**Which of the crystals of space group I-4m2 has the wanted Debye temperature**

We look for a crystal among 11 crystals of space group I-4m2 with a Debye temperature of 353 K, to within 10 K. Each candidate is calculated separately, using PET-OMat-S in UPET. For every candidate, the mean atomic mass is known beforehand and given below.

```
candidate   mean atomic mass (u)
Ga2InSb3                     103
B3PN2                         15
Al3As2N                       41
LaEuV2O8                      43
GaIn2Sb2As                   103
TaAlGa2                       87
In5As2P3                      82
CoNiCu2                       61
Ga3As2N                       62
SiGe9                         68
In3As2N                       85
```

Earlier results for crystals of space group I-4m2 show that those with a higher mean atomic mass mostly have a lower Debye temperature. This guides which candidate to try next.

1. The first candidate is CoNiCu2, and its Debye temperature comes out as 404 K.
2. That is too high, so the next candidate has a higher mean atomic mass: SiGe9, with 68 u. It gives 348 K.

This is the crystal the search was looking for.